Finding a target electron affinity among films that contain cadmium

The question was which of 8 films that contain cadmium had an electron affinity of 4.23 eV, within 0.02 eV. We calculated the electron affinity one candidate at a time, with LDA in VASP. A prior relaxation with r2SCAN supplied the crystal structures.

Each candidate had a band gap from previous calculations. These values are listed below.

```
candidate         crystal structure    film  band gap (eV)
CdPb4Te4S(11-20)                R3m   8.8 Å           0.94
Cd2TeSe(100)                 Pmn2_1   8.9 Å           1.26
CdS(10-10)                 wurtzite  10.7 Å           1.31
CdTe(11-20)                wurtzite  11.5 Å           1.33
CdHgTeSe(11-20)                P3m1   4.6 Å           1.69
CsCdBr3(10-10)             P6_3/mmc  19.8 Å           2.77
Zn2CdSe3(11-20)                P3m1   4.1 Å           2.10
ZnCd2Te2Se(010)                Imm2   4.4 Å           1.40
```

For films that contain cadmium, earlier data linked band gap and electron affinity. A larger band gap mostly came with a smaller electron affinity. That guided which candidate we tried. The first candidate was CdHgTeSe(11-20). Its electron affinity came out as 4.05 eV. That was too low. So a crystal with a smaller band gap came next: ZnCd2Te2Se(010), with 1.40 eV. It gave 4.05 eV. The value fell short, so we moved to a smaller band gap. Cd2TeSe(100), at 1.26 eV, gave 4.44 eV. A linear estimate placed the target at a band gap of about 1.34 eV. Among the remaining crystals, CdTe(11-20) was closest at 1.33 eV. It came out at 4.23 eV. This was the one. It met the target of 4.23 eV, and the search ended after four runs.